## Elastic constant C44 of crystals of space group R3m and selection of a candidate

For 10 crystals of space group R3m, the task is to find one whose elastic constant C44 equals 30 GPa within 3 GPa, by calculating the elastic constant C44 of single candidates in the unnamed code with PBEsol. For each candidate, the volume per atom has been obtained in earlier calculations. These values are listed here.

```
candidate   volume per atom (Å³)
AlIn3Sb3As                 31.47
Al7Sb2As4P                 24.19
Ta2Nb2C3                   12.17
Li4Ag2PbBi                 18.59
Ga2In5N7                   14.31
ZrSn2N4                    13.34
InBP2                      17.86
Sc3GaInN5                  11.07
ZrHfC                      16.34
YSc2In2N5                  12.32
```

The choice of candidates is guided by earlier results for crystals of space group R3m, in which a larger volume per atom mostly goes with a lower elastic constant C44. The search begins with Ta2Nb2C3, giving 123 GPa. As the last result is too high, AlIn3Sb3As, with a larger volume per atom (31.47 Å³), was calculated next and gave 18 GPa. As the last result is too low, Al7Sb2As4P, with a smaller volume per atom (24.19 Å³), was calculated next and gave 31 GPa. The target of 30 GPa is thereby met within the tolerance, and this crystal is identified as the one sought.